**Finding a given band gap among crystals that contain germanium**

The band gap of 8 crystals that contain germanium is calculated one by one with r2SCAN+rVV10 (VASP) until one reaches 4.7 eV within 0.1 eV. Structures relaxed beforehand with r2SCAN. Candidates with their known mean atomic mass:

```
candidate          mean atomic mass (u)
SiGe2SnO8 (Pm)                    35.00
MoGe2 (I4/mmm)                    80.40
TiGe3O8 (C2/m)                    32.81
Ti3MoSi3Ge (Pmm2)                 49.55
W3MoSi7Ge (Pmm2)                  76.39
Si5GeSn2 (Amm2)                   56.31
ZrSi2GeO8 (P3m1)                  29.00
HfTi3Si2Ge2 (Pm)                  65.44
```

For crystals that contain germanium, earlier results give a trend: where the mean atomic mass is higher, the band gap is mostly smaller. The choice of candidates follows this. Began with Si5GeSn2, which gives 0.2 eV. To bring the result up, ZrSi2GeO8 is calculated next, with a lower mean atomic mass of 29.00 u. It gives 4.7 eV. That meets the target of 4.7 eV, so this crystal is the one looked for. Stopped after two runs.